The target is a volume per atom of 19.06 Å³ for TaAlS4 (Cmmm), with a tolerance of 0.03 Å³. We vary the strain along [100] under uniaxial stress and compute each setting with PBEsol in SIESTA 5.4.2. The setup permits runs at -2, -1, 0, +1 and +2 %. No intermediate or further settings enter the calculation.

Starting at 0 %, we find 19.33 Å³.

So far the value is too high. We know that stretching a crystal usually gives it more volume. The next run therefore uses −1 % and returns 19.20 Å³.

A linear estimate from the last two runs places the target near −2.1 %. We run at −2 %, the closest setting available, and obtain 19.06 Å³.

With this result inside the tolerance around the target of 19.06 Å³, the search concludes after three runs.

The table that follows gives the complete list of runs, ordered as we perform them.

| strain (%) | volume per atom (Å³) |
|---|---|
| 0 | 19.33 |
| −1 | 19.20 |
| −2 | 19.06 |